# Finding the share of S replaced by Te at which PbS (rock salt) reaches a target mean nearest-neighbour distance

For PbS (rock salt), we look for the share of S replaced by Te that brings the mean nearest-neighbour distance to 3.17 Å, within 0.01 Å. The runs are done with MACE-MPA-0 in MACE. Runs can only be done at 0, 25, 50, 75 and 100 %. Nothing in between is available.

The first run, at 25 %, gives 3.09 Å. Too low so far, and one run alone gives no direction. At 50 %, the second run yields 3.16 Å. This lies within the tolerance, and the search ends.